The aim is to find the pressure at which PtRuS4 (Cmmm) has a lattice parameter c of 3.716 Å, to within 0.002 Å. The runs use PBE in CP2K. Only the settings 0, 3, 6 and 9 GPa are available, so the search is limited to these values.

Run one is at 0 GPa. It gives 3.733 Å. So far the result is too high. We know that pressure usually shortens the lattice parameters, so the next run uses 6 GPa. It gives 3.703 Å. A straight line through the last two runs reaches the target at about 3.4 GPa. The nearest available setting is 3 GPa, which gives 3.717 Å. The result matches the target within the tolerance, so we stop here.